### Selection of a crystal with a target elastic constant C33 from crystals of space group I-4m2

The target is an elastic constant C33 of 70 GPa, within 5 GPa, among 14 crystals of space group I-4m2. The elastic constant C33 is obtained for one candidate at a time from PBEsol calculations in VASP.

Earlier calculations provide the volume per atom for each candidate, as given in the following table.

```
candidate   volume per atom (Å³)
LaTaSiGeO8                12.235
AlIn2AsN2                 16.775
ZnCd2Se3                  26.185
Al3Ga2As4P                22.316
Zn5TeSe2S2                22.107
AlIn2N3                   13.633
MgZn2Te2Se                27.668
Zn2HgSe2S                 23.284
Al2InAs2P                 23.636
Ga3In2As4P                24.286
Al5SbAs4                  24.119
Ga2CuPS2                  18.915
KLiMnS2                   20.783
BaMgGa3                   22.999
```

The choice is guided by earlier results for crystals of space group I-4m2, in which those with a larger volume per atom mostly have a lower elastic constant C33.

The first candidate is Al5SbAs4, whose elastic constant C33 comes out as 100 GPa. The result lies above the target. Moving to a larger volume per atom, the next candidate is ZnCd2Se3, at 26.185 Å³, and it gives 73 GPa. Having reached the target after two runs, the search ends with this crystal.